How I found the biaxial strain in the (0001) plane for a chosen band gap in AlInP2 (R3m)

At what biaxial strain in the (0001) plane does AlInP2 (R3m) reach a band gap of 1.125 eV, within 0.020 eV? I worked it out with PBEsol calculations in VASP. Keep in mind that I can only compute at -3.6, -2.4, -1.2 and 0 %.

My first run was at 0 %, which gives 1.268 eV. With the first run placed at one end of the range of settings and its result too high, all remaining candidates lie on a single side. Among them, −2.4 % comes next, and it gives 0.980 eV. Linearly, the last two runs point to about −1.2 %. I used −1.2 %, the nearest available setting, which comes out at 1.138 eV. That meets the target within the tolerance, after three runs.

Here are all the runs I just described, in the order I made them:

```
strain (%)  band gap (eV)
0                   1.268
−2.4                0.980
−1.2                1.138
```